The density of Al2O3 (Pna2_1) depends on the biaxial strain in the (010) plane. Which biaxial strain in the (010) plane gives 4.01 g/cm³, within 0.01 g/cm³? Rigid-ion Morse calculations in LAMMPS 22 Jul 2025 are used to find out. Runs are available only at -2.4, -1.2, 0, +1.2 and +2.4 %.

First run: 0 %, giving 3.90 g/cm³. The value so far is too low. Since stretching a crystal usually lowers its density, the next setting is -1.2 %. It gives 3.95 g/cm³. A linear estimate from the last two runs puts the target at about -2.6 %. The next run is at -2.4 %, the nearest setting. Result: 4.00 g/cm³. This is within the tolerance. The search ends.